### Adjusting biaxial strain in the (10-10) plane to obtain a given minimum direct gap for Ga3AlN4 (P3m1)

For Ga3AlN4 (P3m1), we seek the biaxial strain in the (10-10) plane that brings the minimum direct gap to 3.453 eV, allowing a deviation of 0.010 eV. The values come from GPAW calculations with HSE06@PBE. Relaxation of the crystal structures had been carried out with PBEsol before the present calculations. Calculations are available at -0.5, 0, +0.5 and +1 % and at no other settings.

Starting at 0 % gives a value of 3.646 eV.

The value exceeds the target, but one run alone does not reveal which way the setting should change. A second run at +1 % gives 3.454 eV. The target of 3.453 eV is thereby met within the tolerance, after two runs in all.